Using LDA in VASP, we will search for the share of N replaced by As at which the Young's modulus of BN (zinc blende) comes to 416.70 GPa, allowing a deviation of 30.00 GPa. You cannot pick any value you like here. Runs are possible at 0, 25, 50, 75 and 100 %, and at no other settings.

As a first run, we take 25 %. This gives 573.72 GPa. That is too high. With only one run, we do not yet know which way to go, so a second run is made at 0 %. It gives 905.17 GPa. The last step went the wrong way, so the next run is on the other side, at 75 %. It gives 358.18 GPa. The runs at 25 % and 75 % enclose the target, so we try 50 % between them. The result is 429.42 GPa. That is within the tolerance of the target, so the search is finished.